At what strain along [110] under uniaxial stress does Pt (fcc) attain a volume per atom of 15.598 Å³, to within 0.005 Å³? Calculations with PET-OMat-S in UPET are used to answer this. Calculations are available only at the following settings: -2.4, -1.6, -0.8 and 0 %.

Starting at -2.4 %, one obtains 15.532 Å³. The result up to this point is too low. Given that stretching a crystal usually gives it more volume, the setting -1.6 % is examined next. It gives 15.570 Å³. A straight line through the last two results reaches the target at about -1.01 %. The nearest available setting, -0.8 %, gives 15.601 Å³. With this result inside the tolerance, the search is complete after three runs.